This section looks for one among 11 crystals that contain oxygen with a minimum direct gap of 2.852 eV, within 0.100 eV. Candidates are calculated one at a time with LDA in VASP 6.6.1. The following table collects known values. It lists the formation energy of each candidate, as found in earlier calculations.

```
candidate         formation energy (eV/atom)
MgHfBi2O6 (R3)                        −2.561
ZrGeO4 (I-4m2)                        −2.835
ZrSi3O8 (R3m)                         −3.150
Si2GeO6 (C2)                          −2.735
Mg2TiSn3O10 (Cm)                      −2.533
KLaZr2O6 (Pmm2)                       −3.599
W3MoO12 (P4/mmm)                      −2.411
YScAl2O6 (I-42m)                      −3.657
SiSnPbO6 (P2)                         −1.733
ZnGa2SiO6 (I4/m)                      −1.921
AlGaO3 (R32)                          −2.859
```

The choice is guided by earlier results. For crystals that contain oxygen, those with a higher formation energy mostly show a smaller minimum direct gap.

The first candidate is W3MoO12. Its minimum direct gap comes out as 0.218 eV.

Since this is too low, KLaZr2O6 is chosen next. Its formation energy, −3.599 eV/atom, is lower. It gives 3.339 eV.

Since this is too high, ZrSi3O8 is chosen next. Its formation energy, −3.150 eV/atom, is higher. It gives 4.397 eV.

Against the rule of thumb, ZrSi3O8 moved the result away from the target. So the formation energy is only a rough guide. The search goes on. To bring the value down, Mg2TiSn3O10 (formation energy −2.533 eV/atom, so higher) is tried: 2.845 eV.

That matches the target. No further crystal needs to be checked.